Picking one of the crystals that contain gallium by its band gap

Using r2SCAN+rVV10 in VASP, I went through 11 crystals that contain gallium one at a time to find one with a band gap of 1.908 eV, allowing 0.080 eV. The crystal structures had been relaxed with r2SCAN before these calculations.

The mean atomic mass of each candidate was already known and is listed below.

```json
[
  {"candidate": "Al2Ga2SbAs3 (Amm2)", "mean atomic mass (u)": 67},
  {"candidate": "YGa5Co (P4/mmm)", "mean atomic mass (u)": 71},
  {"candidate": "AlGa5Sb6 (P3m1)", "mean atomic mass (u)": 92},
  {"candidate": "Ga2AsP (P3m1)", "mean atomic mass (u)": 61},
  {"candidate": "AlGaInBiSb4 (I-4)", "mean atomic mass (u)": 113},
  {"candidate": "GaCuHg2S4 (I-4)", "mean atomic mass (u)": 83},
  {"candidate": "GaIn3Te3Se (Immm)", "mean atomic mass (u)": 109},
  {"candidate": "AlGaIn2O6 (Cm)", "mean atomic mass (u)": 42},
  {"candidate": "GaRu3 (I4/mmm)", "mean atomic mass (u)": 93},
  {"candidate": "Al5GaAs6 (Pmm2)", "mean atomic mass (u)": 55},
  {"candidate": "Al5GaAs2P4 (Cm)", "mean atomic mass (u)": 40}
]
```

Among crystals that contain gallium, earlier results showed mean atomic mass and band gap mostly moving in opposite directions: a higher mean atomic mass usually meant a smaller band gap. This guided the choice.

1. My first pick was GaRu3, with a result of 0.000 eV.
2. Too low, so I moved to a lower mean atomic mass and tried Al5GaAs2P4, whose mean atomic mass is 40 u. The result was 1.880 eV.

Since that was close enough to 1.908 eV, this crystal was the one sought.